Screening films that contain silicon by ionisation energy

Target: an ionisation energy of 7.39 eV, within 0.09 eV. The candidates are 14 films that contain silicon. We run PBE calculations in Quantum ESPRESSO, one crystal after another. For each candidate, the mean nearest-neighbour distance is known from earlier calculations. The table lists these values.

| candidate | crystal structure | film | mean nearest-neighbour distance (Å) |
|---|---|---|---|
| Si5Ge2C(100) | I-4 | 5.3 Å | 2.1152 |
| Ge2SiN4(010) | P2_1/m | 7.6 Å | 1.7516 |
| HfSiC2(11-20) | R3m | 5.0 Å | 1.9342 |
| Si4Br(111) | – | 13 Å, H-capped, Br at the surface | 2.3165 |
| Si2GeC(11-20) | P3m1 | 6.9 Å | 2.0000 |
| TaSi2BiO8(100) | I-4m2 | 3.4 Å | 1.7217 |
| MgSiO3(100) | C2/m | 15.6 Å | 1.7856 |
| SiPb(11-20) | wurtzite | 4.4 Å | 2.6716 |
| Si4SeO7(110) | – | 12 Å, Se at the surface | 1.6624 |
| TiSiC2(10-10) | P6_3mc | 5.6 Å | 1.8950 |
| Si4GeC3(010) | Cm | 6.4 Å | 1.9018 |
| HfSiSe(100) | P4/nmm | 7.1 Å | 2.6087 |
| TiSiO4(100) | Cmmm | 9.4 Å | 1.7904 |
| Si2N2O(010) | Cmc2_1 | 5.5 Å | 1.6409 |

For films that contain silicon, earlier results link mean nearest-neighbour distance and ionisation energy. As the mean nearest-neighbour distance rises, the ionisation energy usually falls. The choice follows that link.

1. The first candidate is SiPb(11-20). Its ionisation energy comes out as 4.75 eV.
2. Below target. The next choice is TiSiO4(100), with a smaller mean nearest-neighbour distance of 1.7904 Å. Its result is 7.45 eV.

This is the crystal the search was after. It took two runs to find it.